This search asks which of 11 crystals of space group C2/m that contain sulfur has a density of states near the Fermi level of 0.25 states/eV per atom, within 0.01 states/eV per atom. We calculate the density of states near the Fermi level with PBE in GPAW, one candidate at a time. Earlier calculations give the volume per atom of each candidate, listed below.

| candidate | volume per atom (Å³) |
|---|---|
| Cr2CuS4 | 15.4 |
| Cr2FeSe2S2 | 17.4 |
| Ag2GePbS4 | 20.3 |
| Co2NiSn2S2 | 16.1 |
| ZrCS | 15.1 |
| S | 18.6 |
| Co2NiS4 | 14.2 |
| V2NiS4 | 14.9 |
| Ta3S4 | 17.5 |
| CuInS2 | 18.3 |
| Na2GePbS4 | 22.4 |

Earlier results for crystals of space group C2/m that contain sulfur show that those with a larger volume per atom mostly have a lower density of states near the Fermi level. This guides the choice among the candidates. The first candidate is V2NiS4, with a density of states near the Fermi level of 0.78 states/eV per atom. Too high, so we choose Na2GePbS4, whose volume per atom is larger at 22.4 Å³. Its result is 0.25 states/eV per atom. That matches the target of 0.25 states/eV per atom within the tolerance, and the search ends after two runs.